Calculations with PBEsol in VASP are used to find the biaxial strain in its plane at which the electron affinity of PbSe (single layer) comes to 3.27 eV, within 0.01 eV. The available runs cover 0, +1.2, +2.4 and +4.8 % and nothing in between.

Starting from +4.8 %, the calculation gives 3.54 eV. An extreme setting was tried first, and the result was too high. The settings on the far side of it do not exist, so the search turns to +2.4 %. This run gives 3.42 eV.

A straight line through the last two runs reaches the target at about -0.6 %. The nearest available setting is 0 %, which gives 3.27 eV. This is within tolerance, so 0 % is the answer, giving 3.27 eV after three runs.